The aim is to find which of 8 crystals that contain vanadium has a maximum zone-centre phonon frequency without LO shift of 318.73 cm⁻¹, within 10.00 cm⁻¹, calculating one candidate at a time with MACE-MPA-0 in MACE 0.3.16.

Earlier calculations already provide volume per atom for all candidates, summarised in this table.

| candidate | volume per atom (Å³) |
|---|---|
| HfV4N5 (Immm) | 9.36 |
| Nb2VCN2 (I4mm) | 10.54 |
| VNiSi4 (R-3m) | 14.13 |
| VCr3Si4 (R3) | 12.64 |
| TiNbVN3 (P3m1) | 9.65 |
| VWSi4 (F222) | 13.08 |
| ZrVMoN3 (I4mm) | 10.77 |
| V7Ir (I4/mmm) | 13.48 |

For crystals that contain vanadium, earlier results indicate that maximum zone-centre phonon frequency without LO shift mostly falls where volume per atom is larger. The search uses this to pick candidates.

A first calculation on VCr3Si4 yields 423.41 cm⁻¹. Since the result is too high, VNiSi4 is chosen next for its larger volume per atom of 14.13 Å³, and it gives 314.82 cm⁻¹. With this result the crystal that was looked for has been found.